At which biaxial strain in the (001) plane does the density of Ti2SiGeO8 (Imm2) reach 4.651 g/cm³, within 0.009 g/cm³? Calculations with PET-OMat-S in UPET answer this. We can compute the crystal only at -3, -2, -1 and 0 %.

At 0 %, the calculation returns 4.585 g/cm³.

The value so far is too low. Since stretching a crystal usually lowers its density, the next run moves to -1 %, which gives 4.645 g/cm³. That is within the tolerance, so the search stops here.